Zr4CN3 (Cmmm): the strain along [001] under uniaxial stress at which a target volume per atom is reached

Sought is the strain along [001] under uniaxial stress at which Zr4CN3 (Cmmm) has a volume per atom of 12.25 Å³ (within 0.01 Å³). Calculations with PBE in VASP are used for this. The runs are restricted to -2, -1, 0, +1 and +2 %.

The first run is made at +2 %, and 12.51 Å³ is obtained. Because stretching a crystal usually gives it more volume, a value that is too high indicates on which side the next setting should lie. The setting +1 % was taken and yielded 12.44 Å³.

About -1.7 % is obtained as a linear estimate from the last two runs. -2 % is the nearest setting available, and 12.25 Å³ is found there. The result lies close enough to the target, and no further runs are needed. In total, three runs were made.